Finding a target band gap among crystals of space group R3m

We are looking among 9 crystals of space group R3m for one with a band gap of 0.33 eV, give or take 0.03 eV. Candidates are calculated one by one with WC in FLEUR. All structures used here come from an earlier relaxation with PBEsol. Here is the known mean atomic mass for every candidate.

| candidate | mean atomic mass (u) |
|---|---|
| Al2SbAs | 62.66 |
| WMoN | 97.93 |
| SrZrAg2Sn2 | 105.33 |
| CdSnBiP | 117.77 |
| YBiTeSe | 126.11 |
| PbTiO3 | 60.61 |
| InAlN2 | 42.45 |
| YSc3Ga3N7 | 37.93 |
| ZnHgTeSe | 118.14 |

The choice is guided by earlier results for crystals of space group R3m, where a higher mean atomic mass usually came with a smaller band gap. First up is ZnHgTeSe, with a band gap of 0.00 eV. Too low. Next is SrZrAg2Sn2, whose mean atomic mass is lower at 105.33 u, and it gives 0.00 eV. We fell short, so the next pick has a lower mean atomic mass. That is WMoN, with 97.93 u, giving 0.00 eV. Below target, so on to Al2SbAs, where the mean atomic mass is lower (62.66 u). It gives 0.40 eV. Closing note on this search. The results so far, read together with the guiding rule, put the mean atomic mass of the wanted crystal between 62.66 u and 97.93 u. Among the candidates not yet tried, none has a mean atomic mass in that range. Nearest so far: 0.40 eV, for Al2SbAs.